Here it is shown how the strain along [1-100] under uniaxial stress can be found at which the band gap of Sc2Ge2Te5 (P-3m1) equals 0.453 eV to within 0.020 eV. Each run is a calculation with PW91 in FLEUR. Before these calculations, the crystal structures had been relaxed with rev-vdW-DF2. The choice of settings is limited, since a run can be set up only at -4.5, -3, -1.5 and 0 %.

At 0 %, the first run gives 0.657 eV.

A value that is too high was found at the first setting, which lies at the edge of the available range. All remaining candidates are on one side of it. −1.5 % is therefore chosen, and the result is 0.557 eV.

By a linear estimate through the last two points, about −3.1 % would be needed. The run is therefore made at −3 %, the nearest available setting, and gives 0.442 eV.

The target is therefore met within the tolerance, and the search ends here after three runs.